**Ca (fcc) and pressure: a step-by-step search for a wanted Drude plasma energy**

Suppose we want the Drude plasma energy of Ca (fcc) to be 4.52 eV, within 0.01 eV. At which pressure does this happen? We find out through calculations with r2SCAN, run in the unnamed plane-wave code. Only 0, 0.5, 1 and 2 GPa are available as settings for the runs, and any answer must be chosen from among them.

At 0 GPa, the starting point of the search, the result is 4.62 eV. Since the first run sat at the edge of the available settings and its value was too high, all remaining candidates lie on one side. Of these, 0.5 GPa comes next, and it gives 4.59 eV. From a linear estimate based on the latest two runs, the target should be reached at about 1.67 GPa. We choose 2 GPa as the nearest setting and obtain 4.35 eV. The last two runs define a straight line that crosses the target at around 0.94 GPa. At 1 GPa, the closest setting to that, the result is 4.52 eV. The result lies within the tolerance, which means the search is finished. Reaching 4.52 eV took four runs.